Which of 9 crystals of space group F-43m has an effective electron mass of 0.47 mₑ, to within 0.01 mₑ? To answer this, candidates are calculated one after another with mBJ in VASP. Structural relaxation was carried out beforehand with a different method, PBE.

The table below lists the band gap of the candidates, taken from earlier calculations.

| candidate | band gap (eV) |
|---|---|
| ZnAl4CdO8 | 4.908 |
| RbClO4 | 8.960 |
| Al5AgSe8 | 1.000 |
| KNaNbSbO6 | 3.091 |
| SiCO4 | 7.639 |
| BaSrTiSnO6 | 3.341 |
| MgZnGa4O8 | 4.624 |
| K2MgSnO4 | 4.292 |
| K2MgPbO4 | 3.141 |

For crystals of space group F-43m, earlier results indicate that the effective electron mass is mostly larger where the band gap is larger. This trend is used to choose the next candidate. For Al5AgSe8, the first candidate, the effective electron mass comes out as 0.16 mₑ. Since the result is too low, the search moves to a larger band gap. The candidate K2MgSnO4, whose band gap is 4.292 eV, gives 0.57 mₑ. A linear estimate from the two latest results gives a band gap of approximately 3.489 eV. Of the candidates not yet calculated, BaSrTiSnO6 lies nearest at 3.341 eV, and it yields 0.47 mₑ. This result matches the target within the tolerance, so the crystal is the one being looked for. The search required three runs.